Calculations with HSE06 in VASP were run on 14 crystals that contain tellurium, one at a time, to find one whose minimum direct gap reached 2.400 eV within 0.090 eV. Before these runs, the structures had been relaxed using PBEsol. The mean atomic mass of each candidate was already known:

```
candidate	structure	mean atomic mass (u)
ZnBe3Cd2Te3Se3	P31m	78.1
ZnHg2PbTe4	Pmm2	148.0
Mg2ZnHgTe4	Cm	103.1
LiTeH	Pmc2_1	45.2
Pb5Te4S	I4/mmm	157.8
ZnHgTeSe	Pmm2	118.1
KLiTe	P4/nmm	57.9
MgCdTeSe	Pmm2	85.8
ZnCdTeSe	Pmm2	96.1
Cu2HgSnTe4	I-4	119.6
NaAl2AgTe4	I-4	86.9
CaGaInTe4	I-4	105.0
HgZnTe2	P3m1	130.3
Pb4Te2SeS	Cm	149.4
```

Earlier results for crystals that contain tellurium showed that those with a higher mean atomic mass mostly had a smaller minimum direct gap. This guided the choice of candidates. Started with KLiTe, which gave 3.399 eV. The last result was above the target. Next was ZnCdTeSe, chosen for its higher mean atomic mass of 96.1 u, and it gave 1.535 eV. A linear estimate gave a mean atomic mass of about 78.4 u for the target. Among the remaining crystals, ZnBe3Cd2Te3Se3 (78.1 u) came nearest. It gave 2.342 eV. The value fell within the tolerance, so the search ended with this crystal.